Locating a target effective electron mass among crystals of space group P31m

The question here is which of 14 crystals of space group P31m has an effective electron mass of 0.627 mₑ, within 0.020 mₑ. The effective electron mass is calculated with PBEsol in VASP, one candidate at a time. We begin from the band gap of each candidate, known from earlier calculations and shown in the table below.

```
candidate       band gap (eV)
Si3GePb2C6              1.171
Ca6As3Br2Cl             1.738
Mg3ZnCd2Te6             1.296
Mg2Zn9SnO12             0.384
Al2GaB3N6               3.859
Si5SnC6                 2.296
Zn6Te5Se                1.080
ZnBe3Cd2Te3Se3          1.291
Sc2AlGa3N6              2.434
Sc2Al3InN6              2.617
YIn5N6                  0.512
Al3Ga2BAs6              0.602
Zn6Cd6TeSe2S9           0.934
Rb3As5O9                2.959
```

In earlier results for crystals of space group P31m, the band gap and the effective electron mass mostly rise together, those with a larger band gap having a larger effective electron mass. We follow this trend in choosing.

1. For Al2GaB3N6, the first candidate, the result is 0.714 mₑ.
2. The value lies above the target, so the next candidate should have a smaller band gap. We choose Rb3As5O9 (2.959 eV) and obtain 0.623 mₑ.

The result agrees with 0.627 mₑ within the tolerance, so this is the crystal that was sought.